### TaNb2WC2 (P3m1): volume per atom controlled by biaxial strain in the (0001) plane

For TaNb2WC2 (P3m1), the biaxial strain in the (0001) plane is sought at which the volume per atom equals 13.1 Å³ within 0.1 Å³. All runs use MACE-MPA-0 in MACE. Calculations are available only at the following settings: -3, -2, -1 and 0 %.

The search begins at 0 %, with a result of 13.6 Å³.

So far the result is too high, and stretching a crystal usually gives it more volume. The search therefore moves to −1 %, which gives 13.4 Å³.

The direction was right but the step too small. At −2 %, further on, the result is 13.3 Å³.

A further step in the same direction, to −3 %, returns 13.1 Å³.

After four runs, the setting −3 % meets the target of 13.1 Å³ with a result of 13.1 Å³.

All runs are collected in the following table, in the order carried out.

\begin{tabular}{lr}
\hline
strain (\%) & volume per atom (Å³) \\
\hline
0 & 13.6 \\
-1 & 13.4 \\
-2 & 13.3 \\
-3 & 13.1 \\
\hline
\end{tabular}